Search for the biaxial strain in the (0001) plane that sets the mean nearest-neighbour distance of GaAlN2 (P3m1)

The aim is to find the biaxial strain in the (0001) plane at which GaAlN2 (P3m1) has a mean nearest-neighbour distance of 1.920 Å, within 0.001 Å. The mean nearest-neighbour distance is calculated with MACE-MPA-0+D3(BJ) in MACE. The available settings are limited to -1.5, -0.75, 0, +0.75 and +1.5 %.

We start at −0.75 %, which gives 1.902 Å. Given that stretching a crystal usually moves its atoms apart and that the present value is too low, the next run uses +0.75 %. Its result is 1.914 Å.

From a linear estimate through the last two points, the target lies at about +1.50 %. The run at the nearest available setting, +1.5 %, gives 1.920 Å. This run is within the tolerance, and the search concludes after three runs.

The complete sequence of runs described above is given in the following table.

```
strain (%)  mean nearest-neighbour distance (Å)
−0.75                                     1.902
0.75                                      1.914
1.5                                       1.920
```